The question was at which strain along [111] under uniaxial stress SrO (rock salt) would have a birefringence of -0.0039, to within 0.0006. Calculations with PBEsol in VASP were used to answer it. The only settings at which runs could be carried out were -2.4, -1.6, -0.8 and 0 %.

A first run was made at 0 %. It gave 0.0000.

The value from the first run was too high, and that run had been made at one end of the range of settings. This left only settings on one side, and of these -0.8 % was run next, giving -0.0041.

The result was within the tolerance, and the search ended here after two runs.